We search 14 crystals that contain lead for a crystal with a mean nearest-neighbour distance of 2.022 Å, accepting deviations up to 0.040 Å. Each candidate is calculated separately with SevenNet-0 in SevenNet. The table below gives the known mean atomic mass of all candidates.

\begin{tabular}{lrr}
\hline
candidate & structure & mean atomic mass (u) \\
\hline
ZrSiPbO6 & P2 & 47 \\
CsLaPb2O6 & P4/mmm & 78 \\
MoSnPbO6 & P312 & 58 \\
YGaPb & P-62m & 122 \\
AuPbO2 & P6\_3/mmc & 109 \\
BaPbCl2F2 & R-3m & 76 \\
GeSnPb4C2 & P3m1 & 131 \\
LaTa3Pb3O12 & R3m & 79 \\
Ca2PbBr6 & P-3m1 & 85 \\
VPb2SbO6 & Pmm2 & 68 \\
Pb2TeSe & R-3m & 155 \\
BaHf2PbO6 & Pmm2 & 80 \\
CaHfSnPbO6 & F-43m & 64 \\
GePb3Te4 & P4/mmm & 151 \\
\hline
\end{tabular}

Among crystals that contain lead, a higher mean atomic mass has in earlier results mostly gone together with a larger mean nearest-neighbour distance. The search uses this to decide which candidate to try. The first candidate is BaPbCl2F2, for which the mean nearest-neighbour distance comes out as 2.834 Å. Because the last result is too high, we move to MoSnPbO6, whose mean atomic mass of 58 u is lower. The calculation yields 2.042 Å. The crystal therefore matches the target within the tolerance and is the one the search was looking for.